## Strain along [001] under uniaxial stress as a control on the mean nearest-neighbour distance of LiC (Immm)

The aim is to find the strain along [001] under uniaxial stress at which LiC (Immm) attains a mean nearest-neighbour distance of 1.729 Å, to within 0.001 Å. Calculations with PBE in GPAW provide the answer. We restrict the runs to -1.5, 0, +1.5 and +3 %, and no intermediate settings are computed.

At 0 %, the first calculation yields 1.732 Å.

The current result is too high, and stretching a crystal usually moves its atoms apart. The next run therefore uses -1.5 % and yields 1.729 Å. The value now falls within the tolerance, which ends the search after two runs.